For GaInS2 (P-6m2), the pressure giving a minimum direct gap of 1.052 eV, with a tolerance of 0.004 eV, was searched for. The calculations were carried out at the LDA level using SIESTA. For this search, computations are limited to the settings 0, 0.5, 1, 1.5 and 2 GPa.

The starting point was 0 GPa, for which 0.994 eV was found. A value below the target was obtained in the first run, which used a setting at one end of the range. The search is therefore continued on the one remaining side, with 0.5 GPa. The result is 1.008 eV. A linear estimate from the two most recent runs gives about 2.07 GPa. Since 2 GPa is the nearest available setting, it was used. The result was 1.075 eV. A straight line through the last two runs reaches the target at about 1.49 GPa. The nearest available setting, 1.5 GPa, was used next and gave 1.051 eV. The tolerance is met, and the search is concluded with four runs in total.